# The biaxial strain in the (001) plane at which Lu2Si2O7 (C2/m) attains a given band gap

The question is at which biaxial strain in the (001) plane the band gap of Lu2Si2O7 (C2/m) reaches 4.70 eV, within 0.02 eV. Calculations with optB88-vdW in CP2K 2026.2 answer it. Runs could be performed at 0, +1, +2 and +3 % and at no other settings.

The search starts at 0 %, which gives 4.78 eV.

The first run, at the extreme end of the available settings, gives a value above the target, so only the settings on one side remain. The next is +2 %, which gives 4.55 eV.

By a linear estimate from the last two runs, the target lies at about +0.7 %. The nearest setting, +1 %, yields 4.69 eV.

This is close enough to the target, and three runs suffice.

All runs are collected in the table below, in chronological order.

```
strain (%)  band gap (eV)
0                    4.78
2                    4.55
1                    4.69
```